Which pressure gives WO3 (P6/mmm) a mean nearest-neighbour distance of 1.8601 Å, to within 0.0020 Å? This is determined by calculations with PBEsol in SIESTA. Runs are possible at 0, 5, 10 and 20 GPa only.

Run 1, at 0 GPa: 1.9025 Å. Value too high. The correction follows from the fact that pressure usually brings the atoms closer together, so 5 GPa is run next and gives 1.8901 Å.

The last two results, joined by a straight line, reach the target at about 17.1 GPa. At 20 GPa, the nearest available setting, the result is 1.8589 Å. This matches the target within tolerance. Three runs in total.